Finding the number of layers at which As2Se3 (C2/m) reaches a set electron affinity

For As2Se3 (C2/m), find the number of layers at which the electron affinity comes to 4.555 eV within 0.005 eV. Each run is a calculation with rev-vdW-DF2 in CP2K. All structures come from an earlier relaxation with PBE+D3(BJ), a different method. Results can be obtained for 1, 2, 3 and 4 layers, and for no other settings.

Starting at 4 layers, the result is 4.574 eV.

At the outermost setting the value was already too high. The remaining settings therefore all lie on one side, and 2 layers comes next, giving 4.517 eV.

The target lies between the results at 2 layers and 4 layers, so 3 layers, between the two, comes next and gives 4.558 eV.

At 3 layers the result is 4.558 eV, which meets the target of 4.555 eV. That took three runs in all.